## Progress report: biaxial strain in the (010) plane and the density of ScInCu2O4 (C2/m)

My target is a density of 5.261 g/cm³ for ScInCu2O4 (C2/m), with a tolerance of 0.010 g/cm³. I vary the biaxial strain in the (010) plane and calculate each setting with MACE-MPA-0 in MACE 0.3.16. For this question I am limited to the settings 0, +1, +2 and +3 %, and I cannot place runs between them.

I started at 0 %, which gives 5.295 g/cm³.

The value so far was too high. Since stretching a crystal usually lowers its density, I moved to +2 %, on the side this points to, and obtained 5.173 g/cm³.

Drawing a straight line through the last two results, I estimate the target at roughly +0.6 %. I ran the closest available setting, +1 %, and got 5.235 g/cm³.

I found no setting that works. The target of 5.261 g/cm³ falls between the results for 0 % and +1 %, and there is no available setting between these two. Both results miss the tolerance. The closest is +1 %, at 5.235 g/cm³. Interpolating linearly, I estimate that the target would be reached at about +0.6 %.